### Selecting one of the crystals of space group I4/mmm by its maximum instantaneous d-shell moment

Which of 13 crystals of space group I4/mmm has a maximum instantaneous d-shell moment of 1.60 μB, within 0.02 μB? The maximum instantaneous d-shell moment is calculated for one candidate at a time with PBEsol+DMFT in w2dynamics. The calculations start from structures that had already been relaxed with r2SCAN. DMFT describes the paramagnet at 600 K.

The maximum lasting d-shell moment of every candidate is known from earlier calculations and listed below.

```
candidate    max. lasting moment of a d shell (μB)
Ti2Cu3                                        0.38
V2Ga                                          0.31
Ba2MoO4                                       1.02
Sc2Al4FeGe2                                   0.18
V2W                                           0.22
Ti3Cu4                                        0.39
La2CuO4                                       0.15
V2In                                          0.29
Nb2V                                          0.45
TiGa5Fe2                                      1.74
V2Al                                          0.28
ZrTi2N3                                       0.09
Zn3Ru                                         0.20
```

Earlier results for crystals of space group I4/mmm show that those with a larger maximum lasting d-shell moment mostly have a larger maximum instantaneous d-shell moment. This guides the choice. The search starts with Ti2Cu3, which yields 1.70 μB. The result lies above the target. A crystal with a smaller maximum lasting d-shell moment comes next, V2Al (0.28 μB), and gives 1.91 μB. The rule of thumb fails for V2Al, whose result is further from the target. Since the maximum lasting d-shell moment does not tell the whole story, the search continues. To bring the value down, the next choice has a smaller maximum lasting d-shell moment: ZrTi2N3, with 0.09 μB, giving 1.44 μB. The last two results, joined by a straight line, point to a maximum lasting d-shell moment of roughly 0.15 μB. Among those left, La2CuO4 is closest at 0.15 μB, and its result is 0.73 μB. Contrary to what its maximum lasting d-shell moment suggests, the value for La2CuO4 moved away from the target. Factors other than the maximum lasting d-shell moment matter, and the search goes on. To raise the value, the next choice has a larger maximum lasting d-shell moment: V2W, with 0.22 μB, giving 1.85 μB. Since the value exceeds the target, we pick Sc2Al4FeGe2, with a smaller maximum lasting d-shell moment of 0.18 μB. Its result is 1.60 μB. This crystal is the one that was looked for, so the search ends after six runs.